# The density of CdSe (wurtzite) as a function of share of Cd replaced by Zn

The question taken up next concerns CdSe (wurtzite): which share of Cd replaced by Zn gives it a density of 5.27 g/cm³, to within 0.02 g/cm³? It is settled by calculations with Stillinger-Weber in LAMMPS. Calculations are available at 0, 25, 50, 75 and 100 % and at no other settings.

A first calculation is made at 25 % and returns 5.65 g/cm³. This is too high. Since a single run does not show in which direction to move, a second run is made at 75 %. It gives 5.42 g/cm³. That step was in the right direction, though too short. Going on to 100 % gives 5.26 g/cm³. The target of 5.27 g/cm³ is thereby met within the tolerance, after three runs in all. By interpolation between the runs, a value of exactly 5.27 g/cm³ lies at about 98.4 %.